Our aim was to find a candidate among 13 crystals that contain zinc with a shear modulus within 2.0 GPa of 78.4 GPa. The calculations were done one crystal at a time in the unnamed code with r2SCAN.

Earlier calculations give us the mean nearest-neighbour distance of each candidate, listed in the following table.

| candidate | mean nearest-neighbour distance (Å) |
|---|---|
| ZnCu2SiSe4 (I-4) | 2.3526 |
| ZnCr2O4 (I4_1/amd) | 1.9698 |
| Zn3TeS2 (P3m1) | 2.3777 |
| Mg4ZnCdO6 (Pm) | 2.1128 |
| MgZnIn4O8 (F-43m) | 2.0707 |
| Zn2SiSnP4 (I-4) | 2.3230 |
| KZnF3 (cubic perovskite) | 2.1908 |
| ZnAg2SnS4 (I-4) | 2.4024 |
| Mg2ZnCd2HgTe6 (C2) | 2.7504 |
| MgZnSn4O10 (Amm2) | 2.0093 |
| TiZnCu2S4 (I-42m) | 2.2973 |
| Li2ZnAl (F-43m) | 2.6741 |
| Zn2SiGeAs4 (I-4) | 2.3982 |

Previous results for crystals that contain zinc suggest that the mean nearest-neighbour distance and the shear modulus tend to move in opposite directions: a larger mean nearest-neighbour distance mostly means a lower shear modulus. We let this guide our choice. For Li2ZnAl, our first candidate, we get a shear modulus of 41.9 GPa. The value is below the target, so we picked Zn2SiSnP4, which has a smaller mean nearest-neighbour distance (2.3230 Å). Its result is 50.1 GPa. The result is too low. MgZnIn4O8, with a mean nearest-neighbour distance of 2.0707 Å, is a candidate with a smaller mean nearest-neighbour distance, and it gives 64.6 GPa. This is lower than we want, so we went to ZnCr2O4, whose mean nearest-neighbour distance of 1.9698 Å is smaller. We get 77.6 GPa. ZnCr2O4 gives 77.6 GPa, which meets the target. Altogether this took four runs.